The question is at which shear strain ε_xy the band gap of GaN (zinc blende) reaches 2.06 eV, within 0.01 eV. It is answered by calculations with r2SCAN in the unnamed plane-wave code. At settings other than 0, +0.29, +0.57, +0.86, +1.14, +1.43, +1.71 and +2 %, no runs could be done.

The calculation at 0 % serves as a starting point and gives 2.17 eV. Since the search began at an end of the range and the result there is too high, only one side of the range is left to examine. The calculation at +0.86 % gives 2.10 eV. A linear estimate from the last two results places the target near +1.35 %. The run is made at +1.43 %, the closest available setting, and yields 2.06 eV. With this value the tolerance is met, and the search is complete.